We want the pressure that brings the lattice parameter c of ScB2 (P6/mmm) to 3.397 Å, with a tolerance of 0.004 Å. To find it, we run calculations with LDA in SIESTA 5.4.2 at several settings. For this exercise, a calculation can be done at 0, 3, 6 and 12 GPa, but not in between or beyond these values.

Run one is at 0 GPa and yields 3.435 Å.

With the result too high, we use a piece of physics: pressure usually shortens the lattice parameters. That puts the next setting at 3 GPa, and the calculation gives 3.415 Å.

A linear estimate from the last two runs puts the target at roughly 5.7 GPa. The nearest setting we can use is 6 GPa, which gives 3.397 Å.

That is close enough to the target of 3.397 Å, and we can stop.